## Target mean nearest-neighbour distance of AlGa2N3 (Imm2) and the thickness of a film with (010) faces that yields it

The aim is to find the thickness of a film with (010) faces that brings the mean nearest-neighbour distance of AlGa2N3 (Imm2) to 1.906 Å, within 0.002 Å. We answer this with PBE in VASP. The available settings are limited to 4.8, 9.5, 14.3 and 19.1 Å.

The search begins at 4.8 Å, which gives 1.871 Å. Because the first run already sits at the end of the available range and its result is too low, the search continues on the one remaining side with 9.5 Å, which yields 1.897 Å.

The direction is right but the step too small, so the next run uses 14.3 Å and gives 1.907 Å. This satisfies the tolerance, and the search concludes.